# Search for the pressure at which RuP2 (Pnnm) reaches a given lattice parameter a

Goal: a lattice parameter a of 5.11 Å for RuP2 (Pnnm), within 0.01 Å, by varying the pressure. All runs use PBE in the unnamed plane-wave code. Calculations can be run at 0, 4, 8 and 12 GPa and at no other settings.

The first run, at 0 GPa, gives 5.14 Å.

With the value too high, the search moves toward 4 GPa because pressure usually shortens the lattice parameters. That run gives 5.11 Å. The result lies within the tolerance of the target, and the search stops after two runs.